# The ionisation energy of single layers: finding a match to a target

Which of 12 single layers has an ionisation energy of 7.210 eV, within 0.090 eV? The ionisation energy is calculated with PBE+D3 in VASP, one candidate at a time.

For each candidate, the band gap is known from earlier calculations:

```
candidate   band gap (eV)
CdF2                 3.83
ZnAl2S4              1.63
Cu2Te4BrCl           0.85
CdBr2                3.25
CuTe2Br              0.87
P                    0.87
MgAl2S4              2.18
Bi2Te3               1.02
BiSbTe3              0.75
Bi2Se3               0.91
CuTe2Cl              0.83
As2Se3               0.68
```

In earlier results for single layers, band gap and ionisation energy mostly rise together, a larger band gap coming with a higher ionisation energy. The next candidate is chosen accordingly.

First comes CdF2, which gives 8.828 eV. This is above the target. A candidate with a smaller band gap should help, and ZnAl2S4 has one, at 1.63 eV. Its result is 5.119 eV. The value is too low, so CdBr2 is tried next for its larger band gap of 3.25 eV. It gives 7.224 eV. That meets the target of 7.210 eV, and the search stops after three runs.